The question is at which biaxial strain in the (010) plane the minimum direct gap of Zn4Cd2SnPbTe8 (Pm) equals 1.736 eV, to within 0.009 eV. It is answered by HSE06@PBE calculations carried out in GPAW. Prior to these calculations, all structures were relaxed with r2SCAN. Runs are available only at the following settings: -2.4, -1.2, 0, +1.2 and +2.4 %.

First run: setting 0 %, result 1.768 eV. This is above the target. One run does not show in which direction to move, so a second run is made at −1.2 %. It gives 1.731 eV. The tolerance is met. No further runs are made. Interpolation between the runs gives exactly 1.736 eV at about −1.04 %.